## Search over biaxial strain in the (0001) plane for a target band gap in WMoTe2Se2 (P-6m2)

Our aim was to locate the biaxial strain in the (0001) plane at which WMoTe2Se2 (P-6m2) has a band gap of 0.347 eV, allowing a deviation of 0.010 eV, and we did this through a series of PBE calculations in CP2K. All calculations start from structures that had previously been relaxed with r2SCAN+D3(BJ). Our runs are restricted to -0.5, 0, +0.5 and +1 %, which means any answer must come from among these points.

At 0 %, the first calculation returned 0.375 eV. Since the value was above the target and one run alone gave no indication of direction, we tried +0.5 % next and obtained 0.322 eV. With the neighbouring settings 0 % and +0.5 % bracketing the target of 0.347 eV but neither result within the tolerance, the search concluded without success. Of the two, +0.5 % came nearest, at 0.322 eV. Linear interpolation between them gives an estimate of about +0.26 %.